The aim is to find the share of N replaced by As at which the mean nearest-neighbour distance of AlGa2N3 (Pm) reaches 2.204 Å, within 0.020 Å, using PBEsol calculations in VASP 6.6.1. At present, the calculations can be carried out at 0, 33.3, 66.7, 83.3 and 100 % only.

The first run, at 0 %, gives 1.913 Å. Too low at the extreme setting means the remaining settings are all on one side. The next run uses 33.3 % and returns 1.998 Å. That step went the right way but not far enough, so the next run is at 66.7 %. It gives 2.160 Å. The linear estimate through the last two points is about 76 %. At 83.3 %, the nearest setting available, the result is 2.268 Å. No available setting gives a result within the tolerance. The target 2.204 Å falls between the results for 66.7 % and 83.3 %, two neighbours, and 66.7 % comes closest at 2.160 Å. Interpolating in a straight line gives about 73 %.